# A search for a given density among crystals of space group C2

We search 9 crystals of space group C2 for a density of 6.85 g/cm³, within 0.30 g/cm³, using PET-OMat-S calculations in UPET 0.3.1, one candidate after another. The mean atomic mass of each candidate is already known and is listed below:

```
candidate,mean atomic mass (u)
TaWSi2Ge2,94.37
Cs3RbGa4S8,63.72
ZrHf7Si8,97.83
Cd2Sn2As3P,89.75
Mg2Si2As3P,45.06
Co3RuN,58.38
Pd5Pt3Mo4,125.10
Al7Sb4P3,54.92
TiNbN2,42.20
```

Earlier results for crystals of space group C2 show that those with a higher mean atomic mass mostly have a higher density, and this guides the choice.

We start with Co3RuN. Its density comes out as 8.79 g/cm³. Too high. A lower mean atomic mass is needed, so TiNbN2 (42.20 u) is next, giving 6.78 g/cm³. This crystal matches the target of 6.85 g/cm³ within the tolerance, so it is the one we were looking for.